Calculations with PBEsol in VASP locate the pressure at which the mean nearest-neighbour distance of Sr2CrN3 (P-1) comes to 2.006 Å, accepting a deviation of 0.002 Å. We compute this quantity only at 0, 3, 6 and 12 GPa.

The search begins at 0 GPa, which yields 2.031 Å.
With the current value too high, we turn to 6 GPa, because pressure usually brings the atoms closer together. This run yields 2.006 Å.
The result meets the tolerance, and no further runs are needed.